Which strain along [0001] under uniaxial stress brings the band gap of K2SeO (P6_3mc) to 0.86 eV? We accept results within 0.01 eV. Each run is done with ABINIT at the PBEsol level. We did not relax the structures again here. They had already been relaxed with LDA. The list of possible settings is fixed: -1.6, -0.8, 0, +0.8 and +1.6 %. Runs at other settings are not possible.

At 0 %, the first calculation gives 0.88 eV.

This is too high. One run does not show which way to go, so we try +0.8 % next. It gives 0.86 eV. This matches 0.86 eV within the tolerance. No further runs are needed.